Task: among 12 crystals of four elements, find one with a minimum direct gap of 0.53 eV ± 0.08 eV. Each candidate is calculated separately with MS2 in GPAW. Geometries come from an earlier relaxation with PBE.

The table gives the known mean atomic mass of every candidate.

| candidate | structure | mean atomic mass (u) |
|---|---|---|
| Cd2HgTe2Se | I-4m2 | 127 |
| LiCu2SbI6 | P4/m | 102 |
| AlCuAsBr | I2_12_12_1 | 61 |
| AlGa2SbAs2 | I-4m2 | 73 |
| Ba2TiPbO6 | Amm2 | 63 |
| AlGaBP3 | P3m1 | 33 |
| YSc2InN4 | Cmmm | 44 |
| K2Na2PBr | P4mm | 39 |
| Mg3Zn2CdS6 | P3m1 | 42 |
| Ga4SbAs2P | Pm | 73 |
| AlGa2BAs4 | Pm | 60 |
| AlGaBN3 | P3m1 | 25 |

Earlier results for crystals of four elements show that those with a higher mean atomic mass mostly have a smaller minimum direct gap. This guides the choice of candidates. We start with YSc2InN4 and obtain 1.12 eV. Above the target. Next is Ba2TiPbO6, whose mean atomic mass is higher at 63 u, with a result of 1.41 eV. Ba2TiPbO6 breaks the rule of thumb: its result lies further from the target, so more than the mean atomic mass plays a part. Since that is too high, LiCu2SbI6, with a higher mean atomic mass of 102 u, is next. Result: 0.20 eV. The value falls short of the target, so the next candidate has a lower mean atomic mass. AlGa2SbAs2, at 73 u, gives 0.53 eV. This crystal is the one sought, and the search ends here.